Biaxial strain in the (100) plane required for a target density in ScGe (Cmcm)

At which biaxial strain in the (100) plane does ScGe (Cmcm) have a density of 5.14 g/cm³, within 0.01 g/cm³? This is determined with MACE-MPA-0 calculations in MACE 0.3.16. The answer must come from runs at -1, -0.5, 0, +0.5 and +1 %, since these are the only settings that can be computed.

At 0 %, the result is 5.08 g/cm³. Stretching a crystal usually lowers its density. As the value is too low, -1 % is the next setting to try. It gives 5.14 g/cm³. That meets the target within the tolerance. The search stops here after two runs.